A target elastic constant C13 among crystals that contain zinc

This search looks for an elastic constant C13 of 101.25 GPa, within 3.00 GPa, among 10 crystals that contain zinc. Each candidate is calculated in turn with PBEsol in the unnamed code. The table gives the formation energy of the candidates, taken from earlier calculations.

| candidate | structure | formation energy (eV/atom) |
|---|---|---|
| ZnNiGe2 | P-3m1 | −0.16 |
| MnZnGe | P4/nmm | −0.08 |
| ZnGeO3 | R-3 | −1.65 |
| ZnAu2O4 | I4_1/amd | −0.45 |
| Li6ZnAg | R-3m | −0.10 |
| ZnTlAsSe | R3m | −0.18 |
| ZnAl2SiAs4 | I-42m | −0.30 |
| MgZnCuO3 | P3m1 | −1.48 |
| K2ZnHgAs2 | P-6m2 | −0.37 |
| Sc3ZnGaCdO8 | R3m | −2.62 |

Previous results on crystals that contain zinc indicate that the elastic constant C13 is mostly lower where the formation energy is higher. The search relies on this trend. We start with ZnAu2O4, which gives 57.07 GPa. The value lies below the target, so we move to a lower formation energy. ZnGeO3 has −1.65 eV/atom and gives 100.45 GPa. With this result inside the tolerance, the search identifies this crystal and stops.